For Al3GaO6 (R3), we search for the biaxial strain in the (0001) plane that brings the minimum direct gap to 5.34 eV, allowing a deviation of 0.03 eV. All runs use LDA in CP2K. Only the following settings are available for runs: -1.5, -0.75, 0, +0.75 and +1.5 %.

At 0 %, the starting point, the result is 5.13 eV. Too low, but a single point says nothing about the slope. We therefore run at -1.5 %, which gives 5.35 eV. Since this is within the tolerance, the search is finished after two runs. An interpolation between the runs places the exact value of 5.34 eV at about -1.432 %.